Among 9 crystals of space group I-4, one with an effective electron mass of 0.27 mₑ, within 0.04 mₑ, is sought. The effective electron mass is calculated for one candidate at a time at the r2SCAN level with VASP.

Earlier calculations provide the band gap of every candidate, and these values are collected below.

| candidate | band gap (eV) |
|---|---|
| Cd4TeSeS2 | 1.178 |
| YGa2InN4 | 1.685 |
| SiGeSn2O8 | 2.397 |
| WMoPb2O8 | 3.160 |
| Si9Pb | 0.664 |
| MgCuAgSiSe4 | 1.141 |
| Zn4HgTe5 | 1.263 |
| InAsS4 | 2.273 |
| ZrHfGe2O8 | 4.693 |

In previous results for crystals of space group I-4, the band gap and the effective electron mass tend to rise together, so a larger band gap is taken to indicate a larger effective electron mass when candidates are selected.

ZrHfGe2O8 is calculated first and gives 1.04 mₑ. Since this result is too high, a crystal with a smaller band gap is selected next: InAsS4, with 2.273 eV, which gives 0.88 mₑ. A smaller band gap is sought next because the value is too high, and Si9Pb, with a band gap of 0.664 eV, gives 0.26 mₑ. This crystal is therefore the one sought, and the search was ended after three runs.